For Ga2AsP (P-4m2), I determine with HSE06@PBE calculations in GPAW 26.7.0 the biaxial strain in the (100) plane at which the band gap comes to 1.16 eV within 0.02 eV. All structures were relaxed with PBE prior to the calculations reported here. The settings available to me were -1, 0, +1 and +2 %, and I have no results in between.

I begin at 0 %, where I find 1.59 eV. The value lies above the target. With only one point I cannot tell the direction, so I try −1 % next and obtain 1.66 eV. The change moved away from the target. I therefore try +1 %, on the opposite side, and obtain 1.38 eV. A linear estimate from the last two points gives about +2.6 %. I therefore run at +2 %, the nearest available setting, and get 1.17 eV. This is close enough to 1.16 eV to meet the tolerance, and I stopped there.